Among 12 crystals that contain gallium, we looked for one with a band gap of 1.560 eV, allowing 0.070 eV, and evaluated the candidates one by one with HSE06 in VASP. We took structures that had already been relaxed with r2SCAN+D3(BJ).

The candidates and their known mean atomic mass are as follows.

| candidate | mean atomic mass (u) |
|---|---|
| GaIn3Se3S (P3m1) | 85.39 |
| Ga4Se3S (P3m1) | 68.48 |
| Ga2Tl2TeSe3 (P3m1) | 114.09 |
| Al2GaB3N6 (P-6m2) | 20.01 |
| Ga4TeSeS2 (P3m1) | 68.70 |
| Ga6Te7Se2 (C2/m) | 97.97 |
| GaSb3Te2Se2S2 (Cm) | 91.23 |
| GaTlTeSe (R3m) | 120.17 |
| Ga2In2TeSe3 (P3m1) | 91.70 |
| GaInSeS (R3m) | 73.89 |
| Ga2TeSe (P-6m2) | 86.50 |
| GaSb3Te2Se4 (Cm) | 100.61 |

In earlier results for crystals that contain gallium, the band gap was mostly smaller where the mean atomic mass was higher. The search uses this as a guide. Starting with Ga4Se3S, we obtain 1.839 eV. The result exceeds the target, so the next choice was GaIn3Se3S, with its higher mean atomic mass of 85.39 u. It gives 1.333 eV. The last two results, taken on a straight line, call for a mean atomic mass near 77.80 u, and the best match remaining, GaInSeS with 73.89 u, gives 1.562 eV. With this the target of 1.560 eV is met within the tolerance, and this crystal is the answer.